Which of 10 crystals of space group P4/mmm has a formation energy of -1.442 eV/atom, give or take 0.090 eV/atom? To answer this, we calculate the formation energy of one candidate after another, using PBEsol in Quantum ESPRESSO 7.5. The table below lists the mean nearest-neighbour distance of every candidate, taken from earlier calculations.

| candidate | mean nearest-neighbour distance (Å) |
|---|---|
| SrAuO2 | 2.25 |
| CsRbClF | 3.09 |
| Zr2CO | 2.30 |
| Co2Ni5Pt | 2.46 |
| Ti2GePbO6 | 2.09 |
| Ca2MgAsN | 2.42 |
| SrHfSnPbO6 | 2.21 |
| NbMo3 | 2.74 |
| CdPbTe2 | 3.11 |
| Sr2VCoO6 | 2.02 |

The choice of candidates is guided by earlier results for crystals of space group P4/mmm, in which a larger mean nearest-neighbour distance mostly comes with a higher formation energy.

We begin the search with Ca2MgAsN, obtaining a formation energy of -1.057 eV/atom. Too high. A crystal with a smaller mean nearest-neighbour distance should bring us closer, so we try SrAuO2 with 2.25 Å, which gives -1.484 eV/atom. That makes this crystal the one sought, and no further candidates need to be checked.